The task is to find which of 10 crystals of space group Pm that contain germanium has a formation energy of -0.5918 eV/atom, within 0.0300 eV/atom. We calculate the formation energy one candidate at a time with PBE in VASP. For each candidate, the volume per atom is known from earlier calculations and appears in the following table.

| candidate | volume per atom (Å³) |
|---|---|
| BaZrAl4Si3Ge | 21.29 |
| Li4TaNb3Ge4O20 | 12.63 |
| Si7Ge | 20.77 |
| PdPt3Ge4 | 16.85 |
| Hf2Ti2Si3Ge | 16.42 |
| Pt4Si3Ge | 15.76 |
| Si4GeSnC2 | 17.01 |
| Si4GeSnN8 | 11.93 |
| TiNiWMoGe8 | 16.31 |
| Si5GeP7N | 21.24 |

Earlier results for crystals of space group Pm that contain germanium show that a larger volume per atom mostly goes with a higher formation energy. This guides the choice of the next candidate.

The first candidate is Li4TaNb3Ge4O20, with a formation energy of -2.2815 eV/atom. The result falls short of the target. We move to a larger volume per atom and take Si7Ge (20.77 Å³), which yields 0.0074 eV/atom. Above target. Next comes Si4GeSnC2, with a smaller volume per atom (17.01 Å³), and the result is 0.3216 eV/atom. Contrary to the guiding rule, Si4GeSnC2 lands further from the target. The volume per atom does not decide the outcome alone, and we go on. To bring the value down, we pick a crystal with a smaller volume per atom, Pt4Si3Ge at 15.76 Å³. It gives -0.6126 eV/atom. This crystal satisfies the target of -0.5918 eV/atom within the tolerance, and the search closes after four runs.